The pressure is sought at which GaBP2 (P3m1) has a lattice parameter c of 5.8680 Å, to within 0.0040 Å. The lattice parameter c is calculated with PBEsol using VASP. Calculations are available only at the following settings: 0, 1.5, 3 and 6 GPa.

Starting at 0 GPa, the calculation returns 5.9069 Å. It is known that pressure usually shortens the lattice parameters. As the value was too high, the search moved to 1.5 GPa, and the result was 5.8863 Å.

The linear estimate from the last two runs is about 2.8 GPa. The run is made at 3 GPa, the nearest available setting, and gives 5.8675 Å. This is within the tolerance, and the search was stopped after three runs.